Setting the lattice parameter c of Si2GeCO8 (P3) through the pressure

Here is the question. At which pressure does the lattice parameter c of Si2GeCO8 (P3) reach 8.337 Å, within 0.010 Å? We answer it with PET-OMAD-S calculations in UPET. There are runs at 0, 5, 10 and 15 GPa. Those are the only settings we can use.

Start with 0 GPa. The value comes out at 8.401 Å. Right now we are too high. From physics, pressure usually shortens the lattice parameters. So the next run should use 10 GPa. That run gives 8.258 Å. Use the last two points for a linear estimate. That gives about 4.5 GPa. The available setting nearest to it is 5 GPa, with 8.330 Å. This meets the target 8.337 Å within the tolerance. No more runs are needed.